The biaxial strain in the (0001) plane at which ScAl2InAs4 (P3m1) reaches a target mean nearest-neighbour distance

Target: a mean nearest-neighbour distance of 2.5247 Å for ScAl2InAs4 (P3m1), within 0.0009 Å, reached by adjusting the biaxial strain in the (0001) plane. Method: PET-OMAD-S, in UPET. The possible settings for a run are limited to -1.5, -0.75, 0, +0.75 and +1.5 %, so the answer has to be found among these values.

Starting at 0 %, the result is 2.5154 Å. So far the result is too low. It is known that stretching a crystal usually moves its atoms apart. The search therefore continues with +0.75 %, and the calculation returns 2.5198 Å. A straight line through the last two runs reaches the target at about +1.59 %. The nearest available setting is +1.5 %, which gives 2.5243 Å. The deviation from the target is now within the tolerance. The search therefore ends after three runs.